We now ask at which biaxial strain in the (0001) plane the mean nearest-neighbour distance of HfNb3O8 (R-3m) reaches 2.147 Å, to within 0.002 Å, and we answer this with calculations using r2SCAN in the unnamed code. Here the choice is limited: a run can be performed at -2, -1, 0, +1 and +2 %, and at no other setting.

Starting at 0 %, we obtain 2.132 Å. That lies below the target. With only one run we do not yet know which way to move, so we add a run at +1 %, which yields 2.117 Å. The straight line through the two most recent runs crosses the target at about -1.0 %. Taking the closest available setting, -1 %, we find 2.141 Å. The last step went in the right direction but not far enough, so we move further on, to -2 %. It gives 2.148 Å. That falls within the tolerance, so no further runs are needed, and the search is complete after four runs.

To summarise the procedure, the table lists every run described so far, in the sequence in which it was performed.

| strain (%) | mean nearest-neighbour distance (Å) |
|---|---|
| 0 | 2.132 |
| 1 | 2.117 |
| -1 | 2.141 |
| -2 | 2.148 |